## A screen of crystals that contain indium for a target minimum direct gap

This entry searches 16 crystals that contain indium for a minimum direct gap of 1.1 eV. A deviation of 0.1 eV is accepted. Each candidate is calculated in turn with HSE06@PBE in GPAW 26.7.0. The crystal structures had been relaxed beforehand with PBE.

Already known for all candidates is the mean atomic mass. It appears in the table.

| candidate | structure | mean atomic mass (u) |
|---|---|---|
| YInB2N4 | Cm | 35.2 |
| YGa9In2N12 | P1 | 46.4 |
| AlGa2In3N6 | P31m | 49.6 |
| AlInO3 | Imma | 38.0 |
| GaInN2 | Pmn2_1 | 53.1 |
| In2O3 | P-3m1 | 55.5 |
| Y2AlIn2N5 | Imm2 | 50.4 |
| Al2GaInSb4 | Pm | 90.7 |
| Al2InP3 | Cmc2_1 | 43.6 |
| ZnIn2Te4 | I-4 | 115.1 |
| NbInO4 | P2/c | 45.3 |
| YGaInN3 | Imm2 | 52.6 |
| In4AsP3 | Amm2 | 78.4 |
| In2HgAs2Br2 | C2 | 105.7 |
| AlIn2As2P | Cm | 72.9 |
| Al2InN3 | Cmc2_1 | 35.1 |

This search draws on earlier results for crystals that contain indium. In those, the minimum direct gap was mostly smaller when the mean atomic mass was higher. The next candidate is chosen accordingly. The search starts with Y2AlIn2N5. The result is 2.4 eV. This is above the target. The next candidate should have a higher mean atomic mass. The choice is In4AsP3 (78.4 u), which gives 0.8 eV. The linear estimate from the last two results is a mean atomic mass of roughly 73.2 u. AlIn2As2P, with 72.9 u, is the closest of those left, and its result is 1.1 eV. This crystal meets the target of 1.1 eV. The search ends here.